Calculations with HSE06+BSE in VASP 6.6.1, one candidate at a time, look for a refractive index at 589 nm with excitons of 2.074 within 0.030 among 9 crystals that contain zinc. Before these calculations, all structures were relaxed with r2SCAN. Candidates and their known mean atomic mass:

| candidate | structure | mean atomic mass (u) |
|---|---|---|
| SrZnO2 | Cmcm | 46.25 |
| TiZnO3 | R-3 | 32.25 |
| Zn4SeS3 | P-43m | 54.58 |
| La2ZnSiO6 | R-3 | 46.73 |
| ZnSiO3 | R3c | 28.29 |
| ZnS | P6_3mc | 48.72 |
| Mg3Zn2O5 | Immm | 28.37 |
| Ca3ZnO4 | Cmmm | 31.20 |
| Mg3ZnO4 | Cmmm | 25.29 |

For crystals that contain zinc, earlier results link a higher mean atomic mass mostly to a higher refractive index at 589 nm with excitons. The choice of candidates follows this.

First candidate: ZnS, 2.562. The result is too high, which points to a lower mean atomic mass. The next candidate is therefore Ca3ZnO4, with a mean atomic mass of 31.20 u, and it gives 2.055. Close enough to 2.074, so this is the crystal sought.